Setting the density of NaLi2F3 (Immm) by varying the pressure

We determine the pressure at which NaLi2F3 (Immm) has a density of 2.569 g/cm³. The tolerance is 0.010 g/cm³. Calculations use SevenNet-l3i5 as implemented in SevenNet. Calculations are available only at 0, 1.5, 3, 4.5 and 6 GPa.

We begin with 4.5 GPa, which gives 2.763 g/cm³.

The result to date is too high. The next step follows from the fact that pressure raises the density. Setting 3 GPa gives 2.704 g/cm³.

We draw a straight line through the last two results. It reaches the target at about -0.4 GPa. At 0 GPa, the nearest option, we obtain 2.571 g/cm³.

The target, 2.569 g/cm³, is thus met within the tolerance. In total the search took three runs.